The question for this part of the work was which of 9 films that contain boron reaches an ionisation energy of 6.37 eV, within 0.08 eV. We answered it with HSE06 calculations in VASP, one candidate after another. Before these calculations, the crystal structures had been relaxed with PBE. Previous calculations provide the band gap for all candidates, which are summarised in the table that follows.

<table>
<tr><th>candidate</th><th>crystal structure</th><th>film</th><th>band gap (eV)</th></tr>
<tr><td>InBPN(11-20)</td><td>R3m</td><td>5.1 Å</td><td>0.642</td></tr>
<tr><td>AlBAs2(11-20)</td><td>R3m</td><td>3.7 Å</td><td>2.224</td></tr>
<tr><td>B2PN(11-20)</td><td>P3m1</td><td>5.8 Å</td><td>1.666</td></tr>
<tr><td>AlGa2B2P5(11-20)</td><td>R3m</td><td>7.2 Å</td><td>1.662</td></tr>
<tr><td>RbBH4(001)</td><td>F-43m</td><td>7.0 Å</td><td>6.694</td></tr>
<tr><td>Al5B5As8P2(11-20)</td><td>–</td><td>9 Å, P at the surface</td><td>1.031</td></tr>
<tr><td>BN(10-10)</td><td>wurtzite</td><td>11.1 Å</td><td>5.220</td></tr>
<tr><td>BP(110)</td><td>zinc blende</td><td>9.6 Å</td><td>1.314</td></tr>
<tr><td>AlB3N4(11-20)</td><td>P3m1</td><td>5.4 Å</td><td>3.667</td></tr>
</table>

Earlier results for films that contain boron show that those with a larger band gap mostly also have a higher ionisation energy, and this was used to guide the choice of candidates. We began with B2PN(11-20) and obtained an ionisation energy of 5.72 eV. This is too low, so we turned next to a crystal with a larger band gap, namely AlBAs2(11-20), whose band gap is 2.224 eV. It gave 5.97 eV. The last two results, joined by a straight line, suggest a band gap of about 3.117 eV. The nearest remaining candidate is AlB3N4(11-20) (3.667 eV), for which we found 6.31 eV. With this result the sought crystal had been found, and no further candidates were examined.